We search for the pressure that gives NbAs (I4_1md) a density of 7.99 g/cm³ within 0.01 g/cm³. The density is calculated with r2SCAN in the unnamed plane-wave code. Only the settings 0, 0.3, 0.7, 0.9, 1.5, 3, 4.2 and 5 GPa are available for calculation.

A first calculation at 0 GPa gives 7.92 g/cm³. The search has so far given a value that is too low. We used the fact that pressure raises the density to choose the next setting. That setting is 0.7 GPa. The result is 7.96 g/cm³. The last two runs, joined by a straight line, point to about 1.23 GPa. The closest available setting, 1.5 GPa, gives 7.99 g/cm³. The deviation from 7.99 g/cm³ is within the tolerance. In total, the search took three runs.